This search concerns KW3O9 (P6mm) and its density. The target is 6.53 g/cm³, with a tolerance of 0.01 g/cm³. The setting to vary is the strain along [0001] under uniaxial stress, and the runs use PBE in VASP. Calculations are available only at 0, +0.8, +1.6 and +2.4 %.

The search starts at 0 %. The result is 6.57 g/cm³. At this point the value is too high. The relevant fact is that stretching a crystal usually lowers its density. This points to +1.6 % as the next setting. The run gives 6.48 g/cm³. By a linear estimate, the target lies at about +0.71 %. We take the nearest available setting, +0.8 %. The result is 6.53 g/cm³. This value is close enough to 6.53 g/cm³. The search ends after three runs.